Search for ScAlTeC (R3m): at what thickness of a film with (11-20) faces is the minimum direct gap equal to 0.698 eV, within 0.040 eV? Each run is a PBEsol calculation in Quantum ESPRESSO. Runs are available only at 3.8, 7.6, 11.4 and 15.2 Å.

Run 1 at 3.8 Å gives 1.422 eV.

The first run sat at an extreme setting and came out too high. That leaves settings on one side only. 7.6 Å is next. It gives 0.856 eV.

That step was too small. The next run goes further, to 11.4 Å. It gives 0.679 eV.

That is close enough to 0.698 eV. Search done after three runs.